**The uniaxial stress of Fe4Co5Pt (Cmmm) as a function of strain along [001] under uniaxial stress: locating a target value**

This protocol describes a search for the strain along [001] under uniaxial stress at which the uniaxial stress of Fe4Co5Pt (Cmmm) equals 0.678 GPa within 0.100 GPa. All runs use PET-OMat-S in UPET. Each run must use one of the settings -1, -0.5, +0.5 and +1 %. Other settings are not available.

The first run, at +1 %, gives 1.420 GPa. Known from physics: more stretching needs more tensile stress. With the current value too high, the search moves to -0.5 % and obtains -0.584 GPa. A straight line through the two latest points gives about +0.44 %. We run the nearest available setting, +0.5 %, and get 0.692 GPa. Since this value is within the tolerance, we stop here, after three runs.